Selection from crystals of space group Cmcm that contain oxygen on the basis of maximum instantaneous d-shell moment

Which of 10 crystals of space group Cmcm that contain oxygen has a maximum instantaneous d-shell moment of 3.8 μB, within 0.1 μB? Candidates are calculated one by one, using PBEsol+DMFT in w2dynamics 1.1.5 on the bands of Quantum ESPRESSO 7.5. Before these calculations, all structures had been relaxed using r2SCAN. The DMFT results are for the paramagnetic state at 600 K.

The table below lists the maximum lasting d-shell moment of every candidate, as obtained in earlier calculations.

| candidate | max. lasting moment of a d shell (μB) |
|---|---|
| CaPdS2O | 0.2 |
| MnPbO2 | 3.6 |
| SrPdS2O | 0.2 |
| Ti2AlO5 | 0.2 |
| NiPbO2 | 1.8 |
| BaPdS2O | 0.1 |
| VGaO4 | 0.0 |
| FePbO2 | 3.7 |
| SrNiSO2 | 0.0 |
| SrNiO2 | 1.9 |

Among crystals of space group Cmcm that contain oxygen, a larger maximum lasting d-shell moment has generally gone with a larger maximum instantaneous d-shell moment in earlier results, and the search is steered accordingly.

We began with NiPbO2, which gives 1.8 μB.

Next comes FePbO2, chosen for its larger maximum lasting d-shell moment of 3.7 μB because the last result was too low, and it yields 3.7 μB.

The search is complete after two runs: FePbO2, with a value of 3.7 μB.